## The mean nearest-neighbour distance of BN (zinc blende) as a function of share of N replaced by P

For BN (zinc blende), we search for the share of N replaced by P that gives a mean nearest-neighbour distance of 1.95 Å within 0.02 Å. The runs use PBEsol in VASP 6.6.1. Calculations are available only at 0, 25, 50, 75 and 100 %.

The search begins at 0 %, with a result of 1.56 Å.

The search began at an end of the available settings. That result falls short of the target. The next candidate is 50 %, on the only side left. It yields 1.73 Å.

Still short of the target. A run further on, at 75 %, yields 1.78 Å.

The value moved the right way but not far enough. Going on to 100 % gives 1.96 Å.

The result lies within the tolerance. The search ends after four runs.